**Volume per atom of crystals of space group Pmmn that contain arsenic: locating a target value**

Among 11 crystals of space group Pmmn that contain arsenic, we look for one with a volume per atom of 14.31 Å³, to within 0.20 Å³. Candidates are calculated one after another with PBE in VASP 6.6.1.

Known in advance for every candidate: the mean atomic mass.

```
candidate   mean atomic mass (u)
TaAsP                         96
DyNi8As5                      72
DyV8As5                       67
Al2AsP                        40
TbCo8As2P3                    62
Ni2GeAs                       66
TbCr2As2                      83
DyMn8As2P3                    60
PrCo8As5                      70
Cr2Ni6As3                     62
InAs                          95
```

Within crystals of space group Pmmn that contain arsenic, earlier results show that candidates with a higher mean atomic mass mostly have a larger volume per atom. The next candidate is chosen accordingly.

We start with DyMn8As2P3. The result is 13.52 Å³.

Too low, so a higher mean atomic mass is chosen: TbCo8As2P3, at 62 u. Result: 12.73 Å³.

The rule of thumb fails for TbCo8As2P3, whose result moved away from the target. So the mean atomic mass is not sufficient as a guide, and the search proceeds. Since the value is below the target, we move to a higher mean atomic mass and take PrCo8As5, whose mean atomic mass is 70 u. The result is 13.94 Å³.

A line through the last two points meets the target at a mean atomic mass of about 72 u. DyNi8As5, with 72 u, lies closest and yields 14.15 Å³.

The result is within the tolerance, so this is the crystal that was looked for.